The task is to pick from 11 crystals of space group R-3c the one whose volume per atom comes within 1.000 Å³ of 33.513 Å³. Calculations with PBE in the unnamed code are run for one candidate at a time. The mean atomic mass is already known for every candidate and is listed in the table below.

| candidate | mean atomic mass (u) |
|---|---|
| Sc3H2 | 27.38 |
| Sn2Sb3 | 120.54 |
| LiNbO3 | 29.57 |
| Mg3O2 | 20.98 |
| Bi2Br3 | 131.53 |
| Tl3O2 | 129.03 |
| K3Cl2 | 37.64 |
| Be2H3 | 4.21 |
| HfB3 | 52.73 |
| Nb3Br2 | 87.71 |
| Sn3Sb2 | 119.93 |

To guide the choice, we use what earlier results for crystals of space group R-3c show, namely that a higher mean atomic mass usually comes with a larger volume per atom.

1. We start with Tl3O2, for which the calculation gives 25.509 Å³.
2. The value lies below the target, so the next candidate should have a higher mean atomic mass. We take Bi2Br3, with 131.53 u, and obtain 34.103 Å³.

We have therefore found the crystal we were looking for, after two runs in total.